The biaxial strain in the (0001) plane at which the Fermi velocity of WN (wurtzite) reaches 3.46 ×10⁵ m/s, within 0.03 ×10⁵ m/s, is sought by calculations with PBEsol in VASP 6.6.1. Only the settings 0, +1.5, +3 and +4.5 % are available for runs.

At 0 %, a value of 4.00 ×10⁵ m/s is obtained in the first run. The first run was made at one end of the available settings, and its value was too high. Only settings on one side remain, so +3 % was run next. It gave 3.65 ×10⁵ m/s.

A straight line through the last two runs reaches the target at about +4.6 %. The nearest available setting, +4.5 %, gives 3.46 ×10⁵ m/s. The result is close enough to 3.46 ×10⁵ m/s, so the search is ended. In total, three runs were made.